Selecting one of the crystals that contain indium by its transverse speed of sound

Which of 11 crystals that contain indium has a transverse speed of sound of 1.5 km/s, within 0.1 km/s? The transverse speed of sound is calculated for one candidate at a time with PET-OMAD-S in UPET 0.3.1.

The table gives the known mean atomic mass of all candidates.

```
candidate   structure  mean atomic mass (u)
Ga5InAs4P2         Pm                  68.8
AlIn3Sb3As       Amm2                 101.5
In6AsP5            Cm                  76.6
GaInS3           C2/m                  56.1
K2NaInF6        Fm-3m                  33.0
YGa4InN6           Cm                  47.2
Ga2InP3         I-4m2                  57.9
In2BSb3         I-4m2                 101.0
InAg2Au         P-3m1                 131.9
In7Sb4As3          Cm                 108.3
Al2InSbAs2       P3m1                  73.4
```

Earlier results for crystals that contain indium show that those with a higher mean atomic mass mostly have a lower transverse speed of sound. This guides the choice of the next candidate.

The first candidate is GaInS3, with a transverse speed of sound of 2.4 km/s.

The value is too high, so the search turns to a higher mean atomic mass: In7Sb4As3, at 108.3 u, gives 1.9 km/s.

The result lies above the target, which points to a higher mean atomic mass. The next candidate is InAg2Au, with 131.9 u, and it gives 1.6 km/s.

This value satisfies the tolerance, and the search among the crystals stops with this one.